The aim here is to find the strain along [010] under uniaxial stress at which ZrSe3 (P2_1/m) has a band gap of 0.67 eV, to within 0.01 eV. The runs were done with r2SCAN+rVV10 in VASP. Structures were relaxed with r2SCAN+D3(BJ) first, and the properties were then calculated on those fixed structures with a different method. Calculations are available only at the following settings: -1, 0, +1 and +2 %.

At 0 %, the starting point, the result is 0.60 eV. The result lies below the target. To learn which way to move, a second run was made at -1 %, and it gives 0.51 eV. From the last two runs, a linear estimate places the target at about +0.8 %. At +1 %, the closest available setting, the result is 0.67 eV. That is close enough to the target of 0.67 eV, and the search ends.

All runs mentioned so far are collected in the following table, in the order they were carried out.

| strain (%) | band gap (eV) |
|---|---|
| 0 | 0.60 |
| -1 | 0.51 |
| 1 | 0.67 |